We have been determining, by calculation with r2SCAN+D3(BJ) in GPAW, which number of layers gives B4PN3 (R-3m) a band gap of 3.141 eV to within 0.030 eV. The calculations could only be carried out at 1, 2, 3 and 5 layers, so the answer has to be read from these settings.

We began at 1 layer and obtained 3.646 eV.

After the first run, made at an extreme of the range, came out too high, the direction of the search was fixed, and the following run at 3 layers produced 3.132 eV.

The result matches the target of 3.141 eV within the tolerance, and with two runs made the search was finished.